Our question concerns Al2SeS (P3m1): which biaxial strain in the (0001) plane yields a band gap of 2.380 eV within 0.010 eV? We proceed by running GLLB-SC calculations in GPAW. Note for reference: the atomic positions and cells were relaxed with PBE+D3(BJ) before these calculations were run. Calculations are available only at -0.8, 0, +0.8 and +1.6 %, so the answer has to be one of these settings.

At 0 %, the starting point, the result is 2.417 eV.

We are above the target, but one result is not enough to fix the direction. A run at -0.8 % gives 2.479 eV.

From a straight line through the two latest points, the target should lie at roughly +0.48 %. A run at +0.8 %, the nearest setting to this, yields 2.356 eV.

Neither 0 % nor +0.8 % gives a result within the tolerance, although 2.380 eV lies between their results and the two are adjacent settings. The best we can report is +0.8 %, with 2.356 eV. A linear estimate places the target near +0.49 %.

For reference, the table below gathers all the runs, in the order in which they were made.

| strain (%) | band gap (eV) |
|---|---|
| 0 | 2.417 |
| -0.8 | 2.479 |
| 0.8 | 2.356 |